Exercise: find the strain along a shortest lattice vector under uniaxial stress for which the electron affinity of In6Se5S (single layer) equals 4.341 eV to within 0.009 eV. We use r2SCAN+D3(BJ), as implemented in the unnamed code. The allowed settings are -2, -1, 0, +1 and +2 %, and no others.

Start with a run at -1 %. This gives 4.201 eV.
The result is below the target. To learn which way the value moves, we run at -2 %. This gives 4.162 eV.
The linear estimate is +2.6 %. Of the available settings, +2 % is nearest. It yields 4.339 eV.
This is within the tolerance. The search ends here.